Finding the share of Sb replaced by Te that gives WMoSb2P2 (Cm) a chosen lattice parameter b

This section describes a search for the share of Sb replaced by Te that brings the lattice parameter b of WMoSb2P2 (Cm) to 3.2636 Å, within a tolerance of 0.0007 Å. All runs used PBEsol in VASP. The setting can take only the values 0, 8.33, 12.5 and 25 %, and no other values were available for the calculations.

A first run at 0 % gives 3.2569 Å. Because the first run was made at an extreme setting and its value came out too low, the search can move in one direction only. With 12.5 %, the result is 3.2634 Å. That result lies within the tolerance, so the search stops after two runs.